I wanted to know at which biaxial strain in the (100) plane the volume per atom of Si3GeO8 (C2/m) would come to 8.81 Å³, within 0.02 Å³. This was worked out with rigid-ion Morse calculations in LAMMPS 22 Jul 2025. Calculations could be done only for the settings -1, 0, +1 and +2 %, and no values between or beyond these were available.

The first run, at 0 %, gave 8.61 Å³. At this point the value was too low. From physics, stretching a crystal usually gives it more volume. Following this, +2 % was run next and gave 8.81 Å³. This met the target of 8.81 Å³ within the tolerance, so the search was complete.